**Screening of crystals of space group Cmcm by longitudinal speed of sound**

A search was made among 10 crystals of space group Cmcm for a longitudinal speed of sound of 3.84 km/s, within 0.20 km/s, with each candidate calculated in turn using MACE-MPA-0 in MACE.

Values of the mean atomic mass, already known for every candidate, are given in the table below.

```
candidate,mean atomic mass (u)
BaCdSO,74.4
Mn3B,43.9
GdYCuO4,53.4
YRe2SiB,100.0
MgSeO4,27.9
YSc2N3,36.8
Ba2SrO3,68.4
Ti2As2O,52.3
V3Mo,62.2
Ti2NbN3,38.4
```

In earlier results for crystals of space group Cmcm, crystals whose mean atomic mass was higher mostly had a lower longitudinal speed of sound. Candidates were chosen with this in mind.

Starting with MgSeO4, the calculation gave 5.68 km/s.

To lower the result, a candidate with a higher mean atomic mass was selected, namely Ti2As2O (52.3 u). It gave 3.98 km/s.

This crystal satisfied the requirement of 3.84 km/s, and the search closed after two runs.